We want the biaxial strain in the (0001) plane at which the band gap of MoSe2 (P6_3/mmc) reaches 0.75 eV, within 0.01 eV. PBE+D3(BJ) calculations in GPAW answer this. Only a fixed set of settings is available: -2, -1, 0, +1 and +2 %.

We start at 0 %. The result is 0.72 eV. We fall short of the target. A second run at -2 % shows the direction. It gives 0.78 eV.

A straight line through the last two runs reaches the target at about -1.0 %. The nearest available setting is -1 %. It gives 0.75 eV. We are within the tolerance now, and the search stops after three runs.